### Searching crystals of space group P4/mmm for a target mean nearest-neighbour distance

Which of 11 crystals of space group P4/mmm has a mean nearest-neighbour distance of 2.212 Å, within 0.040 Å? We calculate the mean nearest-neighbour distance for one candidate at a time, with PBEsol in VASP. For each candidate, the table shows its known mean atomic mass.

| candidate | mean atomic mass (u) |
|---|---|
| GaH2F | 22.68 |
| NbWC2 | 75.19 |
| Sr2TiVO6 | 37.00 |
| Zn4Sb2S | 76.73 |
| K2ICl | 60.14 |
| Sc2SN | 33.99 |
| Cs2InTlCl6 | 79.77 |
| AlCd7 | 101.73 |
| MgSc2GeO6 | 28.28 |
| BaAl2SnO6 | 40.60 |
| Sc5InN6 | 35.30 |

Earlier results give a useful hint, at least for crystals of space group P4/mmm. The mean atomic masses and mean nearest-neighbour distances mostly move together. So a candidate with a higher mean atomic mass likely has a larger mean nearest-neighbour distance.

For MgSc2GeO6, the first candidate, the mean nearest-neighbour distance is 1.954 Å. Too low. BaAl2SnO6 has a higher mean atomic mass, namely 40.60 u, so it comes next. It gives 2.012 Å. Fitting a straight line to the last two results gives a mean atomic mass of about 83.08 u. So Cs2InTlCl6 is next, at 79.77 u. Its result is 2.856 Å. To bring the value down, we need a lower mean atomic mass. NbWC2 has 75.19 u and gives 2.192 Å. That matches the target of 2.212 Å. The search ends here, after four runs.